The task: find, among 11 crystals of space group C2/m, a crystal whose maximum zone-centre phonon frequency without LO shift comes within 20.0 cm⁻¹ of 115.2 cm⁻¹. UPET computes one candidate after the other with PET-MAD-S 1.6.

Earlier work has calculated the volume per atom for all candidates. The table lists them.

| candidate | volume per atom (Å³) |
|---|---|
| HfTi2C3 | 10.99 |
| Sr2ZrCN4 | 13.77 |
| Hf4CdPt | 20.30 |
| Cd2Sn2Te3Se | 28.96 |
| Zn3Sb2S2Cl8 | 24.24 |
| Nb3Mo4 | 16.69 |
| Ge6Te2SeS3 | 23.04 |
| Ti2NbVN4 | 9.61 |
| TiAl6W | 15.14 |
| Y6ScInN8 | 14.03 |
| Nb2Mo3 | 16.61 |

Earlier data on crystals of space group C2/m suggest that the volume per atom and the maximum zone-centre phonon frequency without LO shift move apart: a larger volume per atom mostly comes with a lower maximum zone-centre phonon frequency without LO shift. The choice of candidates follows this.

For Ge6Te2SeS3, the first candidate, the calculation returns 208.6 cm⁻¹. Too high. We turn to Zn3Sb2S2Cl8, whose volume per atom is larger at 24.24 Å³, and obtain 400.1 cm⁻¹. The value for Zn3Sb2S2Cl8 moves the wrong way. Other factors besides the volume per atom are at work, so we keep searching. To bring the value down, we try Cd2Sn2Te3Se, with a volume per atom of 28.96 Å³, which is larger. It returns 126.0 cm⁻¹. The result meets the target of 115.2 cm⁻¹, so this crystal is the answer.